Which of 10 crystals that contain lanthanum reaches a maximum zone-centre phonon frequency without LO shift of 275.7 cm⁻¹, within 20.0 cm⁻¹? PBEsol calculations in the unnamed plane-wave code test one candidate at a time.

Each candidate's volume per atom, taken from earlier calculations:

| candidate | structure | volume per atom (Å³) |
|---|---|---|
| LaYSe3 | Pnma | 27.325 |
| LaPd2Si3 | P6/mmm | 16.902 |
| LaMnPO | P4/nmm | 16.262 |
| Ba2LaTaO6 | C2/m | 15.844 |
| LaCo2B2 | I4/mmm | 12.820 |
| CaLa2S4 | I-42d | 22.421 |
| La2InSi | Amm2 | 28.169 |
| KLaHf2O6 | Amm2 | 13.754 |
| LaGa3Pt | I4mm | 19.612 |
| Li2La2Si3O10 | I4/mmm | 10.269 |

Among crystals that contain lanthanum, those whose volume per atom is larger have mostly shown a lower maximum zone-centre phonon frequency without LO shift in earlier results. The search uses this as a guide.

First up is Ba2LaTaO6, at 771.2 cm⁻¹.

The result is too high. Next comes La2InSi, whose volume per atom is larger (28.169 Å³). It gives 253.4 cm⁻¹.

Linear estimate: a volume per atom of about 27.638 Å³. Nearest remaining candidate LaYSe3 (27.325 Å³), result 209.8 cm⁻¹.

Moving away from the target, LaYSe3 shows that volume per atom is not the only factor. The search goes on. To go up, the next choice is CaLa2S4, whose volume per atom of 22.421 Å³ is smaller. It gives 286.7 cm⁻¹.

With this result the search has found its crystal, after four runs.